For Ga4As3P (Pm), the pressure is sought at which the lattice parameter c comes to 6.838 Å, with a tolerance of 0.003 Å. The runs are PBEsol calculations performed in VASP. Calculations can be carried out only at 0, 0.5, 1, 1.5 and 2 GPa.

The search begins at 0.5 GPa, where the value is 6.823 Å.

The current value is too low. It is known that pressure usually shortens the lattice parameters. The search therefore moves to 0 GPa, which yields 6.838 Å. Since this is within the tolerance, the search terminates here, having required two runs.